The effective electron mass of W3MoSe6S2 (single layer) depends on the biaxial strain in its plane, and the task is to find the setting at which it equals 0.343 mₑ within 0.020 mₑ. All calculations use PBEsol in GPAW 26.7.0. For this question, the available settings are -1, 0, +1 and +2 %. Runs at any setting in between cannot be made.

At 0 %, the first run gives a value of 0.503 mₑ. This is too high, and a single run does not show which way the setting should move, so a second run is made at +2 %. It gives 0.350 mₑ. This is within the tolerance, and the search ends here after two runs.